Among 13 films with (0001) faces, one with a work function of 4.404 eV, within 0.050 eV, was to be found. Candidates were calculated one at a time with PBEsol in VASP.

For each candidate the mean nearest-neighbour distance was known beforehand from earlier calculations, as shown in the following table.

\begin{tabular}{lrrr}
\hline
candidate & crystal structure & film & mean nearest-neighbour distance (Å) \\
\hline
AlAg2(0001) & – & 7 Å, Ag at the surface & 2.8006 \\
Y(0001) & hcp & 11.1 Å & 3.4294 \\
Mo2As2O(0001) & R-3m & 6.3 Å & 2.0933 \\
Li2Mg15Ag3(0001) & – & 12 Å, Li at the surface & 3.0083 \\
Te(0001) & P3\_121 & 9.9 Å & 2.8049 \\
CoPd(0001) & – & 8 Å, Pd at the surface & 2.4240 \\
Mn3Ge(0001) & P6\_3/mmc & 8.2 Å & 2.4634 \\
TiNi3(0001) & P6\_3/mmc & 10.3 Å & 2.4497 \\
MgCd3(0001) & P6\_3/mmc & 10.0 Å & 3.0604 \\
CoNi2(0001) & – & 12 Å, Ni at the surface & 2.4252 \\
CoNi3(0001) & P6\_3/mmc & 8.0 Å & 2.4103 \\
GaFe3(0001) & P6\_3/mmc & 4.1 Å & 2.4139 \\
Al(0001) & P6\_3/mmc & 7.0 Å & 2.8339 \\
\hline
\end{tabular}

Among films with (0001) faces, earlier results indicate that the work function is mostly smaller where the mean nearest-neighbour distance is larger. This served as a guide in the search.

The search was started with Mo2As2O(0001), which gave 4.819 eV. Too high a result was obtained, and the next candidate, GaFe3(0001), was picked for its larger mean nearest-neighbour distance of 2.4139 Å. Its result is 4.918 eV. Against the rule of thumb, GaFe3(0001) took the result further from the target. Evidently the mean nearest-neighbour distance is not the only thing that matters, and the search went on. To bring the result down, AlAg2(0001) was taken next, as its mean nearest-neighbour distance of 2.8006 Å is larger. It gave 4.755 eV. To bring the result down, MgCd3(0001) was taken next, as its mean nearest-neighbour distance of 3.0604 Å is larger. It gave 4.073 eV. A straight line through the last two results puts the target at a mean nearest-neighbour distance of about 2.9343 Å. Of the candidates left, Li2Mg15Ag3(0001) comes nearest (3.0083 Å), and it gave 3.823 eV. The result for Li2Mg15Ag3(0001) moved away from the target, against the rule of thumb, so the mean nearest-neighbour distance is not all that counts. The search was continued. To bring the result up, Te(0001) was taken next, as its mean nearest-neighbour distance of 2.8049 Å is smaller. It gave 4.394 eV. The target of 4.404 eV is met within the tolerance, so this crystal is the one that was sought.